### Identifying a crystal with a required ionisation energy among films with (010) faces

The aim of this search is to identify, among 13 films with (010) faces, one whose ionisation energy equals 5.933 eV to within 0.100 eV. Each candidate was calculated individually with VASP 6.6.1 at the SCAN level. The atomic positions and cell parameters used were those obtained from a previous PBE relaxation. Earlier calculations provide the band gap for every candidate. These values are collected in the following table.

| candidate | crystal structure | film | band gap (eV) |
|---|---|---|---|
| La2YSc3In3N9(010) | – | 7 Å, La at the surface | 1.557 |
| ZnAs(010) | Pbca | 11.0 Å | 0.976 |
| YScInN3(010) | – | 7 Å, Y at the surface | 1.566 |
| NaAlO2(010) | Pna2_1 | 10.6 Å | 3.491 |
| NbVO5(010) | Cm | 5.6 Å | 2.368 |
| Ga5Sb2As3(010) | Cm | 4.2 Å | 1.331 |
| BeCd2Se2S(010) | Imm2 | 6.1 Å | 1.678 |
| Li2ScBiS4(010) | C2/m | 7.6 Å | 2.595 |
| AlGa2AsPN(010) | – | 7 Å, As at the surface | 2.042 |
| GeSnN2(010) | Ima2 | 11.7 Å | 0.787 |
| YSc3Ga2In3N9(010) | – | 7 Å, Ga at the surface | 0.619 |
| AlGa2P2N(010) | – | 7 Å, P at the surface | 2.032 |
| GeSnO4(010) | Cmmm | 6.6 Å | 1.559 |

Previous results for films with (010) faces show a general tendency for the ionisation energy to be higher when the band gap is larger, and candidates were chosen with this in mind. We began with BeCd2Se2S(010), obtaining an ionisation energy of 5.409 eV. This is too low, so a crystal with a larger band gap was chosen next: AlGa2P2N(010), with a band gap of 2.032 eV. It gives 5.790 eV. A linear estimate from the two most recent results places the target near a band gap of 2.165 eV. The nearest remaining candidate is AlGa2AsPN(010), with 2.042 eV, which yields 5.682 eV. For AlGa2AsPN(010), the value departs from the target instead of approaching it. The band gap alone therefore does not account for the trend. Since the result is too low, a candidate with a larger band gap was selected, namely Li2ScBiS4(010) (2.595 eV), which gives 5.875 eV. The search thus ends with this crystal, whose value agrees with the target of 5.933 eV within the tolerance.